**Screening crystals that contain selenium for a set value of band gap**

The task is to find, among 13 crystals that contain selenium, one with a band gap of 1.57 eV within 0.09 eV. The band gap is calculated with PBEsol+D3 in SIESTA, candidate by candidate. Earlier calculations give the following formation energy for the candidates:

```
candidate,structure,formation energy (eV/atom)
Ga2TeSe,R3m,-0.4241
AlGaCu2Se4,I-4,-0.4756
Ga2In2Se3S,P3m1,-0.5565
MgZnSe2,R3m,-0.8830
Cd5HgSeS5,P31m,-0.6234
Zn5Se2S3,R3m,-0.6924
Cd2SeS,Cm,-0.6259
Cd2TeSe,Pmn2_1,-0.3816
BaNa3LuSe4,P-43m,-1.2210
AlTlSe2,I4/mcm,-0.7690
Cd4TeSe3,P-43m,-0.4535
MgCdSe2,P3m1,-0.8564
Mg2SeS,P3m1,-1.3750
```

In earlier results for crystals that contain selenium, the band gap is mostly smaller where the formation energy is higher. This is used to pick candidates. The first calculation, for Mg2SeS, gives 2.85 eV. Too high. We move to a higher formation energy and take MgZnSe2 (−0.8830 eV/atom), which gives 1.81 eV. The last two results, joined by a straight line, point to a formation energy near −0.7695 eV/atom. Among those left, AlTlSe2 at −0.7690 eV/atom is closest, and it gives 0.35 eV. A linear estimate from the last two results places the target near a formation energy of −0.8643 eV/atom. The closest remaining candidate is MgCdSe2, at −0.8564 eV/atom, which gives 1.56 eV. With the target, 1.57 eV, met, this is the crystal sought. The search ends after four runs.